Which of the crystals that contain chlorine has the wanted band gap

The target was a band gap of 4.7 eV, within 0.2 eV, and the candidates were 11 crystals that contain chlorine. I calculated them one at a time with r2SCAN in VASP 6.6.1.

Values of formation energy for all candidates were available from earlier calculations, as follows:

```
candidate        structure  formation energy (eV/atom)
BaClF               P4/nmm                     -3.6433
MgCl2               Pna2_1                     -2.0502
AlCl3            ReO3 type                     -1.4476
Cs2SnPbBrCl5          I4mm                     -1.6599
K2AuPCl6             Fm-3m                     -1.1246
CsRb3Li2In2Cl12        R3m                     -1.9236
K4Na4I3ClO2           Amm2                     -1.5389
Cs3Mg3Br7Cl2          C2/m                     -2.0585
Rb2ZnNiCl6           P-3m1                     -1.6481
LiGaNiCl6            P-31c                     -1.2844
K5PS4Cl2              Amm2                     -1.4814
```

Among crystals that contain chlorine, earlier results showed formation energy and band gap mostly moving in opposite directions: a higher formation energy usually meant a smaller band gap. This guided the choice.

My first pick was K4Na4I3ClO2, with a result of 1.9 eV.

That was too low, so I took a crystal with a lower formation energy next: Cs3Mg3Br7Cl2, with a formation energy of -2.0585 eV/atom. It gave 4.7 eV.

After two runs, Cs3Mg3Br7Cl2 gave 4.7 eV, which was within tolerance.